## Finding the biaxial strain in the (001) plane at which GeSnTe2 (P4/mmm) reaches the wanted density

At which biaxial strain in the (001) plane does the density of GeSnTe2 (P4/mmm) come to 6.336 g/cm³, within 0.020 g/cm³? We answer this with AM05 calculations in VASP. Runs are possible only at 0, +1, +2 and +3 %.

The first run, at 0 %, gives 6.477 g/cm³. It is known that stretching a crystal usually lowers its density. With the value too high, the next setting is +2 %, and it gives 6.226 g/cm³. A straight line through the last two runs reaches the target at about +1.1 %. The nearest available setting, +1 %, gives 6.349 g/cm³. The result meets the target of 6.336 g/cm³ within tolerance, and the search is complete.